The target is a density of states near the Fermi level of 0.317 states/eV per atom for VN (NiAs type), with a tolerance of 0.007 states/eV per atom, and the setting to be varied is the biaxial strain in the (0001) plane. The calculations are done with PBEsol in VASP 6.6.1. For this question, the available settings are -3, -2, -1 and 0 %. Runs at any setting in between cannot be made.

At 0 %, the first run gives a value of 0.470 states/eV per atom. The search began at one of the two extreme settings, and the value obtained there was too high. This leaves only the settings on a single side as options, and -2 % was run next. It gave 0.362 states/eV per atom.

Drawing a straight line through the last two runs places the target near -2.8 %. The closest setting that can be used is -3 %, and there the result is 0.320 states/eV per atom. This is close enough to the target to end the search, which took three runs in total.